**The ionisation energy of films that contain silicon and the search for a target value**

In this section I try to find which of 12 films that contain silicon has an ionisation energy of 4.74 eV to within 0.03 eV, calculating the ionisation energy of one candidate after another with PBE in CP2K.

The table below gives the band gap for each candidate, taken from earlier calculations.

```
candidate        crystal structure              film  band gap (eV)
Lu2Si3N4O3(100)            P-42_1m            11.4 Å            1.5
CdSiN2(11-20)                  R3m             7.9 Å            0.5
Mg6SiGe2(100)                 Immm             4.5 Å            0.4
SiGe2Sn3(11-20)               P3m1   8.6 Å, H-capped            0.7
Si3GeC4(010)                    Cm             7.1 Å            0.3
Si3GeSn2(100)                 Imm2   8.2 Å, H-capped            0.9
SiGeSn(100)                   C2/m  12.4 Å, H-capped            0.4
SiO2(100)                   Pna2_1             5.1 Å            6.1
SiGe2Sn(11-20)                P3m1   6.2 Å, H-capped            1.8
Si5Ge(010)                    Imm2  11.6 Å, H-capped            1.0
MgSiN2(11-20)                  R3m             6.2 Å            1.6
Si3Sn(11-20)                   R3m   4.1 Å, H-capped            2.2
```

The choice of candidates was guided by earlier results for films that contain silicon, which show that those with a larger band gap mostly have a higher ionisation energy as well. The first candidate is SiGeSn(100), whose ionisation energy comes out as 4.46 eV. This is too low, so the next candidate should have a larger band gap: SiGe2Sn3(11-20), with a band gap of 0.7 eV, which gives 4.64 eV. The result is too low, which points to a larger band gap. The next candidate is therefore Si3GeSn2(100), with a band gap of 0.9 eV, and it gives 4.36 eV. Against the rule of thumb, Si3GeSn2(100) moved the result further from the target, which shows that the band gap alone does not decide the outcome, and the search goes on. Since the result is too low, I chose a crystal with a larger band gap next, namely Lu2Si3N4O3(100) (1.5 eV), and it gives 4.75 eV. This value is sufficiently close to the target, so this crystal is the one the search was aiming for.